We now seek, among 15 crystals that contain tin, a crystal with a band gap of 2.706 eV, allowing 0.100 eV. The band gap is obtained with PBEsol in VASP 6.6.1 for one candidate after another. For each candidate, the mean nearest-neighbour distance is already known from previous calculations, and the table below gathers them.

```
candidate   structure  mean nearest-neighbour distance (Å)
Tl2Cu2SnS4       Ibam                                 2.50
GaAgSnS4          I-4                                 2.34
NaFeSn2O6        C2/c                                 2.02
Si2Sn           I-4m2                                 2.49
LuZnSn           Ima2                                 2.72
HfTa2SnS4       P-6m2                                 2.50
GeSn3F8            C2                                 2.07
ZnSnSb2         I-42d                                 2.68
CsLaSn2O6       I-42m                                 2.21
MgSnBi2O6      P4/mmm                                 2.11
KAlSn2O6       P4/mmm                                 2.14
Nb2SnPbO6      P4/mmm                                 2.18
Sn4Se3S          Imma                                 2.92
TiSnSe4O12        P-1                                 1.75
Sr3Ti2SnO9       Cmmm                                 2.10
```

Within crystals that contain tin, earlier results show a larger mean nearest-neighbour distance mostly paired with a smaller band gap, and this is what guides the choice here. The first candidate is KAlSn2O6, whose band gap comes out as 0.000 eV. Too low. Following the rule of thumb, we choose TiSnSe4O12, whose mean nearest-neighbour distance of 1.75 Å is smaller, and find 2.648 eV. Since the result is within the tolerance, the search has found its crystal.